Which biaxial strain in the (0001) plane gives Ge4SnTe4Se (R3m) an in-plane stress of 0.9 GPa? The tolerance is 0.2 GPa. Runs with rVV10 in the unnamed code settle this. The permitted settings are -2.4, -1.2, +1.2 and +2.4 %. Runs at other settings are not possible.

The search starts at -2.4 %. The value there is -1.9 GPa.
It is known that more stretching needs more tensile stress. The value reached so far is too low. The next run therefore uses +1.2 %. Its result is 0.9 GPa.
The result matches the target of 0.9 GPa within the tolerance. The search stops after two runs.